Finding the thickness of a film with (11-20) faces that gives HfMoN2 (P-6m2) the mean nearest-neighbour distance we want

For HfMoN2 (P-6m2), we look for the thickness of a film with (11-20) faces that brings the mean nearest-neighbour distance to 2.06 Å, within 0.01 Å. Each run uses PBEsol in the unnamed plane-wave code. The settings we can actually compute are 4.5, 5.9, 7.4 and 8.9 Å, and that is the full list.

Our first try is at 8.9 Å, and it comes out at 2.10 Å.

Starting at an end of the range, we get a value that is too high. That leaves one direction to search in. 7.4 Å comes next and gives 2.09 Å.

The value moves toward the target without reaching it. We step further to 4.5 Å and get 2.03 Å.

We now have the target between 4.5 Å and 7.4 Å, so the next run is at 5.9 Å. It gives 2.06 Å.

We are within the tolerance now, so we can stop. In total it takes four runs.